One at a time, 11 crystals that contain aluminium are calculated with PBEsol in the unnamed code until one has an isotopically pure lattice thermal conductivity at 300 K of 14.1 W/(m K), within 0.8 W/(m K). Earlier calculations supply the following values of Debye temperature:

| candidate | structure | elastic Debye temperature (K) |
|---|---|---|
| AlGaIn4N6 | P3m1 | 436.0 |
| Al5InAs6 | C222 | 347.0 |
| Al7Sb3As4 | R3m | 328.4 |
| Al5Sb3As2 | Imm2 | 313.8 |
| Al3In2As2P3 | R3m | 354.0 |
| AlInBAs3 | Cm | 359.2 |
| Al3SbAsP | P3m1 | 367.9 |
| AlIn4As2P3 | R3m | 290.6 |
| AlAgHg2Te4 | I-42m | 159.9 |
| AlGaBi2 | I-42d | 187.2 |
| AlGa2In2P5 | I-4m2 | 373.4 |

Earlier results for crystals that contain aluminium show that those with a higher Debye temperature mostly have a higher isotopically pure lattice thermal conductivity at 300 K. This guides the choice.

The first candidate is AlGa2In2P5, with an isotopically pure lattice thermal conductivity at 300 K of 32.9 W/(m K). This is more than the target, which points toward a lower Debye temperature. AlIn4As2P3, with 290.6 K, gives 16.9 W/(m K). The value is too high, so AlGaBi2 is tried next for its lower Debye temperature of 187.2 K. It gives 13.8 W/(m K). This crystal is the one looked for, found after three runs.